Using HSE06@PBE in GPAW, we look for a crystal with a band gap of 2.733 eV, within 0.070 eV, among 10 crystals of space group Pmm2. The candidates are calculated one by one. Before these calculations, all structures were relaxed with PBEsol. Each candidate comes with a known mean atomic mass, shown in this table.

```
candidate    mean atomic mass (u)
Mg3CdTe2SeS                    69
Zr2GaAuO6                      55
ZrHf3Se8                      105
AlGa3SbAs3                     73
NaLiTa2O6                      49
Sr2ZrPbO6                      57
Mg3CdTe3Se                     81
GaIn3AsP3                      73
Al4Sb3P                        63
Ta3SbO10                       59
```

Among crystals of space group Pmm2, earlier results show the band gap mostly falling as the mean atomic mass rises: a higher mean atomic mass usually means a smaller band gap. This guides the search. For GaIn3AsP3, our first candidate, the calculation gives 1.157 eV. Since we are below the target, we move to a lower mean atomic mass and try NaLiTa2O6, with a mean atomic mass of 49 u. This gives 4.070 eV. Fitting a straight line through the last two results, the target lies near a mean atomic mass of 60 u. So we try Ta3SbO10, with a mean atomic mass of 59 u, and obtain 2.893 eV. Too high. Next is Al4Sb3P, whose mean atomic mass is higher, at 63 u. Its result is 1.188 eV. This is where the search stops without a match. Going by the results so far and the rule we used to pick candidates, the crystal we want should have a mean atomic mass between 59 u and 63 u. None of the untried candidates falls in that window. The closest we got was Ta3SbO10, with 2.893 eV.